The task was to find the pressure that brought the volume per atom of CdP2 (Pna2_1) to 21.812 Å³, within 0.060 Å³. Calculations were done with PBEsol in GPAW 26.7.0. Runs were possible only at 0, 1, 2, 3 and 4 GPa.

At 1 GPa, the first result was 22.440 Å³. Because pressure lowers the volume per atom, and the value so far was too high, we moved to 2 GPa. It gave 22.124 Å³.

From a straight line through the last two points, the target lay at about 3.0 GPa. The run at 3 GPa, the nearest setting, gave 21.830 Å³. That met the target. The final setting was 3 GPa, giving 21.830 Å³, after three runs.